Selecting one of the crystals of space group P2/m by its formation energy

The task is to find, among 11 crystals of space group P2/m, one with a formation energy of -0.62 eV/atom ± 0.07 eV/atom. Candidates are calculated one by one with MACE-MPA-0 in MACE 0.3.16.

The table below gives the mean nearest-neighbour distance of each candidate, taken from earlier calculations.

```
candidate  mean nearest-neighbour distance (Å)
Fe7Co                                   2.4813
InCu7O4                                 1.9003
ScAlCu2O4                               1.8946
TaNbS5                                  2.3174
Fe3WSb4                                 2.6071
ScAlGa2N4                               2.1096
Fe2NiPt                                 2.6067
Ni2Pt3Ru5                               2.5869
GaCdS2Cl                                2.4951
TiRu3O8                                 1.9744
ScNb3                                   2.8449
```

Earlier results for crystals of space group P2/m show that a larger mean nearest-neighbour distance mostly goes with a higher formation energy. This guides the choice among the candidates.

1. The search starts with ScNb3, whose formation energy is 0.08 eV/atom.
2. That is too high. The next candidate has a smaller mean nearest-neighbour distance. It is Ni2Pt3Ru5, at 2.5869 Å, and it gives 0.12 eV/atom.
3. The result for Ni2Pt3Ru5 moved away from the target, against the rule of thumb. So the mean nearest-neighbour distance is not all that counts. The search goes on. To bring the result down, we choose TaNbS5, whose mean nearest-neighbour distance of 2.3174 Å is smaller. Its result is -0.61 eV/atom.

This crystal is the one sought. No further candidates need checking.